At which biaxial strain in the (010) plane does the density of Ni2SiGe (Pmn2_1) reach 7.18 g/cm³, within 0.01 g/cm³? We answer this with PBEsol calculations in VASP. Runs can be carried out only at -2, -1, 0, +1 and +2 %, with no intermediate settings.

We start at 0 % and obtain 7.26 g/cm³.

The value obtained so far is too high. It is known that stretching a crystal usually lowers its density, so the search moves to +1 % and obtains 7.18 g/cm³. This lies within the tolerance, and the search ends after two runs.